The task in this exercise is to find the strain along [0001] under uniaxial stress that brings the phonon-limited resistivity at 300 K of WC (WC type) to 11.50 μΩ cm, to within 0.03 μΩ cm, using PBEsol as implemented in the unnamed code. Calculations are available only at the following settings: -2.4, -1.2, 0, +1.2 and +2.4 %.

To start, we try 0 %, which gives 11.12 μΩ cm. The value is too low, but one result does not show the direction. A second run at -2.4 % gives 9.79 μΩ cm. Drawing a straight line through the last two points gives an estimate of about +0.7 %. We run the nearest setting, +1.2 %, and get 11.43 μΩ cm.

The last step helped but did not go far enough. At +2.4 % the result is 11.51 μΩ cm. This is within the tolerance, so the search ends. For exactly 11.50 μΩ cm, interpolation between the runs gives about +2.25 %.